# The maximum zone-centre phonon frequency without LO shift of crystals that contain lithium and the closest match to a target

Of 12 crystals that contain lithium, one is sought whose maximum zone-centre phonon frequency without LO shift comes to 1735 cm⁻¹, within 20 cm⁻¹. Each candidate is calculated in turn with PBEsol in VASP. The mean nearest-neighbour distance of each candidate is known from earlier calculations and is listed below.

| candidate | structure | mean nearest-neighbour distance (Å) |
|---|---|---|
| LiAsO3 | R-3c | 1.755 |
| Li2Sn | P6_3/mmc | 2.759 |
| Li2AlPd | F-43m | 2.614 |
| Na2LiCuSe2 | P-6m2 | 2.631 |
| LiCu2 | CdI2 type | 2.529 |
| Li3NbTe3S | R3m | 2.454 |
| LiTaSe2 | P6_3/mmc | 2.608 |
| LiSbSe2 | R-3m | 2.798 |
| NaLiZrMoO6 | R3 | 1.968 |
| LiBePS4 | I-4 | 2.115 |
| LiIn2Pt | Heusler | 2.819 |
| Li3BN2 | I4_1/amd | 1.690 |

The search is guided by a trend seen in earlier results for crystals that contain lithium: where the mean nearest-neighbour distance is larger, the maximum zone-centre phonon frequency without LO shift is mostly lower.

Starting with Li2AlPd, the result is 438 cm⁻¹. To raise the result, a crystal with a smaller mean nearest-neighbour distance is taken: Li3BN2 (1.690 Å). Its result is 1726 cm⁻¹. The result lies within the tolerance, so this crystal is the one sought. The search took two runs.